At which pressure does the density of AlBN2 (P3m1) come to 3.484 g/cm³, within 0.006 g/cm³? This is determined with rev-vdW-DF2 in VASP. Runs exist for 0, 2, 4, 6 and 8 GPa and for no other setting.

The first run, at 8 GPa, gives 3.605 g/cm³. 6 GPa is chosen next because the value is too high and pressure raises the density. It gives 3.576 g/cm³.

A linear estimate from the last two runs puts the target at about −0.3 GPa. The nearest setting available is 0 GPa, which gives 3.484 g/cm³. The target of 3.484 g/cm³ is thus met within tolerance, after three runs.